The question here is what biaxial strain in the (0001) plane brings the mean nearest-neighbour distance of Ag2PbAsI (P3m1) to 2.7198 Å, within 0.0005 Å. Runs with PBEsol in GPAW are used to find it. Within this data set, results can only be looked up at -1.5, -0.75, 0, +0.75 and +1.5 %.

The search starts at 0 %, where the result is 2.7184 Å. So far the value is too low. It is known that stretching a crystal usually moves its atoms apart. This points to +1.5 % as the next setting, and the run there gives 2.7236 Å. A linear estimate from the last two runs gives about +0.40 %. The next run is therefore at +0.75 %, the nearest available setting, and the result is 2.7207 Å. No setting meets the tolerance. The target of 2.7198 Å lies between the results for 0 % and +0.75 %, which are neighbouring settings, but neither result is close enough. The closest is +0.75 %, with 2.7207 Å. A straight line between the two results reaches 2.7198 Å at about +0.46 %.